The target here is a band gap of 0.36 eV for AlGa2SbAs2 (Cm), accepted within 0.01 eV. Runs at different values of the strain along [001] under uniaxial stress are calculated with PBE in VASP until one meets it. Calculations are possible at -2.25, -1.5, -0.75 and 0 %. Settings in between these values are not covered.

The starting point is 0 %, and the result there is 0.32 eV. With the first run at the edge of the available settings already too low, the search can only continue in one direction. It proceeds to -0.75 %, where the result is 0.36 eV. With this result inside the tolerance, the workflow stops, having used two runs in total.